Screening crystals that contain potassium by minimum direct gap

This exercise looks for a minimum direct gap of 1.944 eV, within 0.100 eV, among 8 crystals that contain potassium. Candidates are run one after the other with revTPSS in VASP 6.6.1.

The table below lists the mean nearest-neighbour distance of each candidate from earlier calculations.

```
candidate,mean nearest-neighbour distance (Å)
KScZr2O6 (Amm2),2.1075
KScSn2O6 (Amm2),2.1171
KLaTi2O6 (P4/mmm),2.1090
KMgBi (P4/nmm),3.2292
KScHf2O6 (Amm2),2.0993
KLaSn2O6 (P4/mmm),2.2025
KMgAs (P4/nmm),2.9725
KMgP (P4/nmm),2.8959
```

Among crystals that contain potassium, a larger mean nearest-neighbour distance has mostly gone with a smaller minimum direct gap in earlier results. The search uses this to choose candidates.

The first candidate is KMgAs. Its minimum direct gap comes out as 1.431 eV. Since the value is below the target, the next choice is KMgP, whose mean nearest-neighbour distance is smaller at 2.8959 Å. The result is 1.931 eV. The result matches the target of 1.944 eV, so this is the crystal sought. The search ends after two runs.